For Sb2Se3 (Pnma), the strain along [001] under uniaxial stress is sought at which the band gap equals 1.498 eV within a tolerance of 0.007 eV. The calculations use HSE06+D3 in VASP. At settings other than -2, -1, 0, +1 and +2 %, no runs could be done.

The search begins at +1 %, where the result is 1.478 eV.

The value lies below the target. To establish the direction of change, a further run is made at 0 %, which yields 1.427 eV.

The change moved the result away from the target, so the setting is taken to the other side, to +2 %. This gives 1.514 eV.

No available setting meets the tolerance. The target of 1.498 eV lies between the results for the neighbouring settings +1 % and +2 %, of which +2 % comes closer, at 1.514 eV. A straight line through the two results reaches the target near +1.6 %.